Target density for Ga4SeS3 (P3m1): search over biaxial strain in the (0001) plane

The aim is to find the biaxial strain in the (0001) plane at which Ga4SeS3 (P3m1) has a density of 4.17 g/cm³, to within 0.01 g/cm³. Calculations use PET-MAD-S 1.6+D3(BJ) in UPET. Calculations can be done at -1.6, -0.8, 0, +0.8 and +1.6 % only, which sets the resolution of the answer.

We start at −0.8 % and obtain 4.31 g/cm³.

The current result is too high, and stretching a crystal usually lowers its density. The search accordingly continues with 0 % and obtains 4.26 g/cm³.

The straight line through the last two results meets the target at roughly +1.44 %. Running at the nearest setting, +1.6 %, gives 4.16 g/cm³.

The result is close enough to 4.17 g/cm³, and no further runs are needed.